Finding the right biaxial strain in the (100) plane for a chosen strain normal to the plane in Si5Ge3 (Amm2)

At which biaxial strain in the (100) plane does the strain normal to the plane of Si5Ge3 (Amm2) reach −0.5 %, within 0.1 %? Calculations with Tersoff in LAMMPS 22 Jul 2025 can answer this. Runs were possible at a fixed set of settings only. These were -2, -1, +1 and +2 %.

A first calculation at −1 % gives 0.6 %. It is known that a crystal that is stretched in a plane usually gets thinner across it. With the value too high, the search turns to +2 %. The result there is −1.1 %. A linear estimate from the last two results points to about +0.9 %. We run the closest setting, +1 %, and get −0.5 %. This is close enough to the target of −0.5 %. The search stops after three runs.